The band gap of Sc3InN4 (Pmmm) is to reach 0.580 eV, within 0.007 eV, by choice of the shear strain between [100] and [010]. Runs use PBE in CP2K 2026.2. Runs are possible only at the following settings: 0, +1.5, +3 and +4.5 %.

At +3 % the result is 0.640 eV.

Too high, with no direction known from one run. A second run at 0 % yields 0.724 eV.

A linear estimate through the last two results gives about +5.1 %. Nearest available is +4.5 %: 0.585 eV.

This meets the target within the tolerance. The search ends after three runs.